Which of the 12 crystals of three elements has a refractive index of 2.964, to within 0.060? The refractive index is calculated for one candidate at a time with LDA in VASP. Before these calculations, all structures had been relaxed with PBE.

For reference, the table below lists the band gap of every candidate, taken from earlier calculations.

```
candidate,band gap (eV)
Ba3CaBr8 (Pm-3m),3.564
NaLi3F4 (Pm-3m),7.341
Rb2HfCl6 (Fm-3m),3.938
CaClF (P4/nmm),5.435
Na3LiF4 (Pm-3m),6.107
Al2AsP (R3m),1.305
ScAlP2 (P3m1),1.514
ScAlN2 (P3m1),3.083
Ba3CaF8 (Pm-3m),5.688
K2HfCl6 (Fm-3m),3.862
YSc2F9 (P-3m1),6.291
MgSiO3 (R3c),4.902
```

Earlier results for crystals of three elements show that those with a larger band gap mostly have a lower refractive index, and this guides the choice of the next candidate. The search starts with ScAlN2. Its refractive index comes out at 2.438. As the value falls short of the target, a crystal with a smaller band gap is chosen next. This is Al2AsP, at 1.305 eV, and the result is 3.006. The value is close enough to 2.964, so this is the crystal required.